### Setting the biaxial strain in the (100) plane to reach a target volume per atom in GaAlN2 (Cm)

We sought the biaxial strain in the (100) plane at which the volume per atom of GaAlN2 (Cm) reaches 10.705 Å³, within 0.040 Å³. The volume per atom was calculated with PBE in the unnamed plane-wave code. Only -3.6, -2.4, -1.2 and 0 % are available as settings for the runs.

A first calculation at 0 % yields 11.197 Å³.

The current result is too high. Because stretching a crystal usually gives it more volume, the search moved to -1.2 %, which gave 10.994 Å³.

A straight line through the last two runs reaches the target at about -2.9 %. The nearest available setting is -2.4 %, which gives 10.790 Å³.

The target was not yet reached, so we went on to -3.6 %. It gives 10.586 Å³.

No available setting reaches 10.705 Å³ within the tolerance. The two neighbouring settings -3.6 % and -2.4 % give results on either side of it. Of these, -2.4 % is closer, with 10.790 Å³. Linear interpolation places the target at about -2.9 %.